# Searching crystals that contain nitrogen for a wanted minimum direct gap

We are looking for a crystal among 12 crystals that contain nitrogen whose minimum direct gap is 2.973 eV to within 0.200 eV. The minimum direct gap is calculated for one candidate after another, using DSH in VASP 6.6.1. Before these calculations, the structures had been relaxed with another method, r2SCAN. Here are the candidates with their mean atomic mass, which is known in advance.

| candidate | mean atomic mass (u) |
|---|---|
| LuScIn2N4 (P2/m) | 63.2 |
| MgCN2 (R-3m) | 16.1 |
| YScIn2N4 (P2/m) | 52.4 |
| AgCSN (R3m) | 41.5 |
| ScAl3N4 (P3m1) | 22.7 |
| GaAl3N4 (P3m1) | 25.8 |
| Al3InN4 (P3m1) | 31.5 |
| BaCN2 (R-3m) | 44.3 |
| ZnGeN2 (R-3m) | 41.5 |
| ZnSiN2 (R-3m) | 30.4 |
| ZnCN2 (R-3m) | 26.4 |
| ZnSnN2 (R-3m) | 53.0 |

Our choice was guided by earlier results for crystals that contain nitrogen, which show that those with a higher mean atomic mass mostly have a smaller minimum direct gap.

1. The first candidate is ZnSnN2, and its minimum direct gap comes out as 1.948 eV.
2. This is too low, so we next take a crystal with a lower mean atomic mass: BaCN2, whose mean atomic mass is 44.3 u. It gives 6.464 eV.
3. From a linear estimate based on the last two results, a mean atomic mass of about 51.0 u should reach the target. The best match left is YScIn2N4, at 52.4 u, which gives 3.144 eV.

That matches the target of 2.973 eV, and so this crystal is the one sought. The search took three runs in total.